**Basal-plane lattice thermal conductivity at 300 K of CaMg2As2 (P-3m1) as a function of pressure, and where it meets the target**

The task was to find, by calculation with PBEsol in VASP 6.6.1, the pressure at which CaMg2As2 (P-3m1) has a basal-plane lattice thermal conductivity at 300 K of 7.77 W/(m K) within 0.10 W/(m K). I should say that runs are possible at 0, 1, 2, 3 and 4 GPa and at nothing in between.

The first setting tried was 0 GPa, and it gave 6.04 W/(m K). Next comes 1 GPa, with a result of 6.65 W/(m K). The reason for this choice is that the first run, at an end of the available settings, gave a value that was too low, which leaves only one side open. A straight line through the last two runs reaches the target at about 2.8 GPa. The nearest setting available is 3 GPa, which gave 7.80 W/(m K). That meets the target within the tolerance, so there was no need to go further. In all, the search used three runs.